Our task is to locate the pressure that brings the lattice parameter a of TaNbO5 (I4mm) to 5.206 Å, within 0.002 Å, by means of PBEsol calculations in CP2K. The admissible settings for a run are 0, 2, 4, 6 and 8 GPa. No other values can be treated.

The first run, at 0 GPa, gives 5.233 Å. We know from physics that pressure usually shortens the lattice parameters. With the present value too high, the appropriate next setting is 2 GPa, and the calculation there gives 5.222 Å. From a linear estimate based on the last two runs, the target should be reached at about 4.9 GPa. The run at 4 GPa, the nearest possible setting, gives 5.213 Å. Drawing a straight line through the two most recent points, we expect the target at roughly 5.6 GPa. The closest setting we can use is 6 GPa. It gives 5.206 Å. The result is within the tolerance, so the target of 5.206 Å is met and no further runs are needed.